Crystals of space group P4/nbm: selection by lattice parameter a

Goal: a lattice parameter a of 5.7132 Å, within 0.0700 Å, among 11 crystals of space group P4/nbm. Method PBE, program VASP, one crystal per run. Table of candidates with mean atomic mass, known in advance:

| candidate | mean atomic mass (u) |
|---|---|
| GeCO4 | 24.77 |
| Hf4AlGa | 135.11 |
| Nd2Ga12Ni | 78.92 |
| HfTiO4 | 48.39 |
| BaSn2PbO6 | 67.79 |
| NiBi4 | 178.92 |
| PtBi4 | 206.20 |
| Pr2Ga12Ni | 78.48 |
| Tm2Al12Ni | 48.02 |
| PbCO4 | 47.20 |
| HoCo2S4 | 58.72 |

Among crystals of space group P4/nbm, those with a higher mean atomic mass have mostly had a larger lattice parameter a in earlier results, so the search uses mean atomic mass as a guide. PtBi4 first. Result 6.7224 Å. Above target, so lower mean atomic mass next: Hf4AlGa, mean atomic mass 135.11 u, gives 6.7660 Å. Against the heuristic: Hf4AlGa is further from the target. Mean atomic mass is not all that counts. Continuing. Since the result is too high, the search turns to PbCO4, whose mean atomic mass is lower at 47.20 u. Its result is 5.7023 Å. Accepted as the crystal looked for. Total: three runs.